Which of 10 crystals of the Cu3Au type has a mean nearest-neighbour distance of 3.01 Å, within 0.03 Å? Candidates were calculated one at a time with rSCAN in GPAW 26.7.0.

Each candidate's mean atomic mass, known beforehand, is given in the table below.

| candidate | mean atomic mass (u) |
|---|---|
| LuAl3 | 64 |
| LuIn3 | 130 |
| VPd3 | 93 |
| ScIn3 | 97 |
| LuGa3 | 96 |
| LaIn3 | 121 |
| NaIn3 | 92 |
| YIn3 | 108 |
| VZn3 | 62 |
| NaPb3 | 161 |

The choice was guided by earlier results for crystals of the Cu3Au type, in which a higher mean atomic mass mostly went with a larger mean nearest-neighbour distance.

The search began with LaIn3, which gave 3.37 Å.

The value was above the target. A lower mean atomic mass was needed, and LuAl3, at 64 u, gave 2.95 Å.

Too low, so the search moved to a higher mean atomic mass, choosing NaIn3 at 92 u. It gave 3.29 Å.

The search ended without a match. From the results so far and the rule that guided the search, the wanted crystal was expected to have a mean atomic mass between 64 u and 92 u, but none of the untried candidates fell in that range. The closest result was that of LuAl3, at 2.95 Å.